### Finding a crystal of chosen band gap among crystals that contain tellurium

The aim is to find, among 10 crystals that contain tellurium, one with a band gap of 3.7 eV, to within 0.1 eV. The band gap is calculated with HISS in the unnamed code, one candidate at a time. The geometries used were relaxed with r2SCAN in advance.

The candidates are listed below with their mean atomic mass, which is already known.

| candidate | mean atomic mass (u) |
|---|---|
| CdPb2Te2Se (I4/mmm) | 143.50 |
| Cd4Te3Se (P-4m2) | 113.93 |
| Zn3Te2Se (Imm2) | 88.39 |
| Zn4Te3Se (P-4m2) | 90.41 |
| MgPb2Te2Se (I4/mmm) | 128.81 |
| PbTe (NiAs type) | 167.40 |
| Cd3Te2Se (Imm2) | 111.90 |
| HgSnPb2Te4 (P2/m) | 155.51 |
| MgSnPb2Te4 (P2/m) | 133.48 |
| MgTe (P4_2/mnm) | 75.95 |

Among crystals that contain tellurium, a higher mean atomic mass has mostly gone with a smaller band gap in earlier results. The choice follows this.

Starting with MgSnPb2Te4, the calculated band gap is 0.5 eV.

Below target. Next is Zn3Te2Se, whose mean atomic mass is lower, at 88.39 u. It returns 2.5 eV.

The result falls short, so a lower mean atomic mass is tried: MgTe, at 75.95 u, gives 3.6 eV.

Close enough to 3.7 eV, so this crystal is the one looked for.